This search goes through 9 elemental crystals to find one with a Fermi velocity of 6.550 ×10⁵ m/s, within 0.400 ×10⁵ m/s. The Fermi velocity is calculated with rVV10 in VASP 6.6.1, one candidate at a time. Here is the mean nearest-neighbour distance of every candidate, taken from earlier calculations:

```
candidate    mean nearest-neighbour distance (Å)
Ni (fcc)                                   2.501
Mo (bcc)                                   2.760
Al (hcp)                                   2.834
Ag (hcp)                                   2.948
Tc (fcc)                                   2.761
Ta (P6/mmm)                                2.756
Au (fcc)                                   2.977
Ir (fcc)                                   2.772
Al (fcc)                                   2.850
```

Among elemental crystals, those with a larger mean nearest-neighbour distance have mostly shown a higher Fermi velocity in earlier results. That rule guides the choice here.

To start, we calculate Ta and obtain 4.450 ×10⁵ m/s.

That falls short, so the next candidate is Al (hcp), with a larger mean nearest-neighbour distance of 2.834 Å. Its result is 14.745 ×10⁵ m/s.

Using a straight line through the two latest results, the estimate is a mean nearest-neighbour distance of about 2.772 Å. Of the candidates left, Ir (2.772 Å) is closest, and its result is 7.300 ×10⁵ m/s.

Next, we draw a straight line through the last two results. It meets the target near a mean nearest-neighbour distance of 2.766 Å, so we take Tc, the closest remaining candidate at 2.761 Å, and get 6.501 ×10⁵ m/s.

This is the crystal we were looking for, so the search is finished.